Aim: find among 11 crystals of three elements one whose effective hole mass is 1.433 mₑ, within 0.060 mₑ. Candidates are run one by one with LDA in SIESTA. The crystal structures had been relaxed beforehand with PBE. The table below gives the minimum direct gap of every candidate, taken from earlier calculations.

```
candidate,structure,minimum direct gap (eV)
Hf3Ti3N8,Imm2,0.89
Li7AuO4,R-3m,2.68
Ga3As2P,P3m1,0.39
Al5As2P3,R3m,2.02
Mg5SeS4,R3m,2.61
AlIn5P6,Pm,0.72
YNbO4,P2/c,3.64
Li5TiP3,C2/c,0.77
Zr3HfO8,R-3m,3.52
Hf3Ge3N8,P-6,1.39
MgZn7O8,Pm,1.06
```

Among crystals of three elements, a larger minimum direct gap has mostly gone with a larger effective hole mass in earlier results. The search uses this as a guide. The first candidate is AlIn5P6, and its effective hole mass comes out as 0.141 mₑ. The value falls short, so we pick Li7AuO4, with a larger minimum direct gap of 2.68 eV. Result: 2.124 mₑ. By a linear estimate the target sits at a minimum direct gap of about 2.00 eV, so the next candidate is Al5As2P3, with 2.02 eV, the nearest of those left. Result: 0.332 mₑ. Linear estimate from the last two results: a minimum direct gap of about 2.43 eV. The closest remaining candidate is Mg5SeS4, at 2.61 eV, which gives 0.708 mₑ. Search ended with nothing in range. To reach 1.433 mₑ, the crystal would need a minimum direct gap somewhere between 2.61 eV and 2.68 eV, judging by the results so far and the rule we have followed. No untried candidate falls there. Best result: 2.124 mₑ, for Li7AuO4.